Using PBE in FLEUR, I compute the band gap of one candidate after another among 11 crystals that contain magnesium until one is at 1.4 eV to within 0.1 eV. The crystal structures had been relaxed with PBEsol before these calculations. For each candidate I already have the mean atomic mass:

| candidate | mean atomic mass (u) |
|---|---|
| Mg4Zn3O7 (R3m) | 29.0 |
| LaMg2Te3F (P-6m2) | 84.2 |
| MgInNi2 (Heusler) | 64.1 |
| Mg3Ag5 (C222) | 76.5 |
| MgCd3 (P6_3/mmc) | 90.4 |
| MgZnHg2Te4 (Pmm2) | 125.2 |
| Mg3ZnSe4 (Pm-3m) | 56.8 |
| MgSc2S4 (spinel) | 34.6 |
| Mg5Cd2O7 (C2/m) | 32.7 |
| RbKMg2F6 (P4/mmm) | 28.7 |
| MgIn2Si2 (P4mm) | 62.0 |

From what I have seen before for crystals that contain magnesium, the band gap tends to fall as the mean atomic mass rises. I pick candidates on that basis.

Candidate 1 is MgZnHg2Te4. Result: 0.3 eV. Too low. I moved to LaMg2Te3F, whose mean atomic mass is lower (84.2 u), and got 1.4 eV. Close enough to 1.4 eV. This is the one.